For AlB2N3 (P6_3/mmc), the pressure is sought at which the minimum direct gap equals 1.82 eV within 0.03 eV. The search uses PBE+D3(BJ) as implemented in VASP. Only the settings 0, 1.5, 3 and 6 GPa are available for these runs.

Starting at 0 GPa yields 2.39 eV. The first run was made at one end of the range of settings, and its value came out too high. Only settings on one side of it therefore remain, so 1.5 GPa was run next, giving 2.19 eV. Fitting a straight line to the last two results puts the target at roughly 4.3 GPa. The closest setting that can be used is 3 GPa, and it gives 2.04 eV. The last two points, joined by a straight line, meet the target at around 5.2 GPa. Taking the nearest available setting, 6 GPa, the result is 1.82 eV. The target is reached to within tolerance, and the search ends.